Effect of pressure on the density of WSeS (P-6m2)

The aim is the pressure giving WSeS (P-6m2) a density of 9.207 g/cm³, within 0.030 g/cm³, found by PBE+D3(BJ) calculations in the unnamed plane-wave code. The runs are restricted to 0, 1.5, 3 and 4.5 GPa.

Run one, at 0 GPa, gives 8.771 g/cm³. The result is too low, and because pressure raises the density, the correction points toward 3 GPa. The run there gives 9.194 g/cm³. As this lies within the tolerance, no further runs are needed. The search took two runs.